Which of the crystals of space group P3m1 has the desired c-axis lattice thermal conductivity at 300 K?

Which of 11 crystals of space group P3m1 has a c-axis lattice thermal conductivity at 300 K of 62.17 W/(m K), within 2.00 W/(m K)? To find out, the c-axis lattice thermal conductivity at 300 K is calculated for one candidate at a time with PET-OMAD-S in UPET.

Before the search begins, it helps to recall the transverse speed of sound of each candidate, which earlier calculations have already provided. These values are given in the following table.

```
candidate   transverse speed of sound (km/s)
MgZn2S3                                2.748
Mg2Zn2TeS3                             2.374
AlGaBiAs                               1.974
YScInN3                                3.921
BeCd2Se3                               1.856
ScAlN2                                 4.403
Cd6Te3Se2S                             1.576
MgCd2Te3                               1.515
Zn2Cd2TeS3                             1.913
GaAlAs2                                2.818
CdHgS2                                 1.541
```

Among crystals of space group P3m1, a higher transverse speed of sound has mostly gone together with a higher c-axis lattice thermal conductivity at 300 K in earlier results, and the search uses this to decide which candidate to try. We start with MgCd2Te3, for which the calculation gives 4.27 W/(m K). Since the value lies below the target, we turn to a crystal with a higher transverse speed of sound, namely YScInN3 with 3.921 km/s, and obtain 7.35 W/(m K). That result is too low, so a crystal with a higher transverse speed of sound comes next: ScAlN2, whose transverse speed of sound is 4.403 km/s. It gives 64.23 W/(m K). At this point the search comes to an end without finding the crystal it was after. Both the guiding rule and the earlier results indicate a transverse speed of sound between 3.921 km/s and 4.403 km/s, but among the candidates not yet tried there is none whose transverse speed of sound lies between these bounds. The closest of the computed values was that of ScAlN2, namely 64.23 W/(m K).